### Search of crystals of space group Fm-3m that contain fluorine for a given mean nearest-neighbour distance

Which of 16 crystals of space group Fm-3m that contain fluorine has a mean nearest-neighbour distance of 2.4926 Å, within 0.0200 Å? Candidates are calculated one by one with PET-OMat-S in UPET.

Mean atomic mass is already known for all candidates:

| candidate | mean atomic mass (u) |
|---|---|
| VWCl2F6 | 41.97 |
| Cs2VTlF6 | 63.51 |
| BaMnF6 | 38.28 |
| K2NiF6 | 27.88 |
| ZrNiF6 | 32.99 |
| Rb2NiF6 | 38.18 |
| Cs2NiF6 | 48.72 |
| Na2NiF6 | 24.30 |
| BiF3 | 66.49 |
| CoSnF6 | 36.45 |
| VCrCl2F6 | 28.78 |
| Cs2NaBiF6 | 61.18 |
| K2TlAgF6 | 50.44 |
| K3FeF6 | 28.71 |
| Na2LiMnF6 | 22.18 |
| Cs2NaCoF6 | 46.17 |

Earlier results for crystals of space group Fm-3m that contain fluorine show that a higher mean atomic mass mostly comes with a larger mean nearest-neighbour distance. This guides the choice of candidate.

First candidate: Na2LiMnF6. Mean nearest-neighbour distance: 2.1104 Å. Result too low. Next candidate K2TlAgF6, mean atomic mass 50.44 u, higher than before. Result 2.4264 Å. The last two points, joined by a straight line, reach the target at mean atomic mass ≈ 56.36 u. Next Cs2NaBiF6 (61.18 u): 2.4998 Å. Target met. This crystal ends the search after three runs.